The pressure at which the density of H3C5 (P2_1/c) comes to 1.57 g/cm³, within 0.02 g/cm³, is sought. Calculations were performed with HSE06+D3 in VASP. No settings other than 0, 2, 4 and 6 GPa were considered in the calculations.

The first run, at 6 GPa, gives 1.74 g/cm³. The next run used 4 GPa, which gave 1.66 g/cm³. This setting was chosen on the side indicated by physics, since pressure raises the density and the preceding value was too high. The target is estimated at about 1.8 GPa by a straight line through the two latest runs. The nearest setting that can be used is 2 GPa, and it gives 1.56 g/cm³. This value lies within the tolerance, so the search was concluded after three runs.